### Biaxial strain in the (010) plane and the volume per atom of Mg2ZnO3 (C2/m)

Calculations with rigid-ion Morse in LAMMPS show at which biaxial strain in the (010) plane the volume per atom of Mg2ZnO3 (C2/m) comes to 9.237 Å³, within 0.020 Å³. The calculations can be done at -3, -2, -1 and 0 % only.

A first run at 0 % gives 9.367 Å³. The value so far is too high. It is known that stretching a crystal usually gives it more volume. The next run therefore used −1 % and gave 9.243 Å³. This is close enough to the target of 9.237 Å³. The search stops here.